The aim is to find the biaxial strain in the (010) plane at which the strain normal to the plane of Si3Ge3SnC (Cm) reaches -1.28 %, within 0.10 %. Calculations with PBEsol in GPAW answer this. Only the settings -1.5, -0.75, +0.75 and +1.5 % are accessible in the calculations.

Starting at +0.75 %, the calculation returns -0.63 %. The value obtained so far was too high. It is known that a crystal that is stretched in a plane usually gets thinner across it. The next run therefore used +1.5 %, on the side this points to. It gave -1.22 %. The result meets the target of -1.28 % within the tolerance. No further run is needed, and the search ends after two runs.